I want the biaxial strain in the (001) plane at which HgO (Pnma) has a density of 10.451 g/cm³, to within 0.020 g/cm³. To find it, I run rVV10 calculations in the unnamed code. Runs are only possible at -2, -1, 0, +1 and +2 %.

My first calculation is at -2 %, and the result is 10.712 g/cm³. The result is too high. I know that stretching a crystal usually lowers its density, so the next setting is -1 %. It gives 10.626 g/cm³. The straight line through the last two runs crosses the target at about +1.0 %. I therefore calculate at +1 %, the nearest setting, which yields 10.441 g/cm³. That is within tolerance: +1 % gives 10.441 g/cm³. I made three runs to get here.